**Density of crystals that contain selenium: search for a target value**

The density was to come to 3.99 g/cm³, within 0.07 g/cm³, for one of 8 crystals that contain selenium. The candidates were calculated singly with r2SCAN in the unnamed plane-wave code. The candidates, with their mean atomic mass as already known:

```
candidate    structure  mean atomic mass (u)
Ge2SeS3           R-3m                  53.4
AlCuSe2       P6_3/mmc                  62.1
Zn3Se2S           P3m1                  64.4
CuSeCN          P6_3mc                  42.1
In2Ag2TeSe3         C2                 101.2
BeCd5Te4Se2       P3m1                 103.3
GaSe          P6_3/mmc                  74.3
CdAg2GeSe4       I-42m                  89.6
```

Earlier results for crystals that contain selenium showed that those with a higher mean atomic mass mostly had a higher density. This guided the choice of candidates.

The first candidate was AlCuSe2, with a density of 4.70 g/cm³. The value was above the target. A lower mean atomic mass was needed, and CuSeCN, at 42.1 u, gave 3.58 g/cm³. A straight line through the last two results put the target at a mean atomic mass of about 49.4 u. Of the candidates left, Ge2SeS3 came nearest, at 53.4 u, and gave 4.33 g/cm³. Search stopped after three runs. The results and the guiding rule placed the mean atomic mass of the wanted crystal between 42.1 u and 53.4 u. No candidate left untried had a mean atomic mass in that interval. Closest result: Ge2SeS3, with 4.33 g/cm³.